## Screening of crystals of space group R3 for a target band gap

Among 11 crystals of space group R3, one with a band gap of 1.52 eV, within 0.20 eV, is to be found. Candidates are calculated one at a time with rSCAN in VASP 6.6.1.

Listed below is the mean atomic mass of each candidate, known beforehand.

| candidate | mean atomic mass (u) |
|---|---|
| AlGa2InS6 | 47.4 |
| Ag6BiPS6 | 77.1 |
| Ru4Si3Ge | 70.1 |
| LiTa2AgO6 | 57.3 |
| Co7NiSi8 | 43.5 |
| Li2BiSbO6 | 44.1 |
| Sc2AlGaO6 | 28.3 |
| Ag6AsPS6 | 67.5 |
| ScAlGaInO6 | 35.2 |
| Ru4Si3Pb | 87.0 |
| Ag6SbPS6 | 70.9 |

The choice was guided by earlier results for crystals of space group R3: where the mean atomic mass is higher, the band gap is mostly smaller. The first candidate is LiTa2AgO6, with a band gap of 2.68 eV. Since the last value exceeds the target, a candidate with a higher mean atomic mass is chosen. Ag6SbPS6 (70.9 u) gives 1.26 eV. Linear estimate: a mean atomic mass of about 68.4 u. Nearest remaining candidate: Ag6AsPS6, at 67.5 u. Result: 1.39 eV. Ag6AsPS6 meets the target of 1.52 eV with 1.39 eV, after three runs.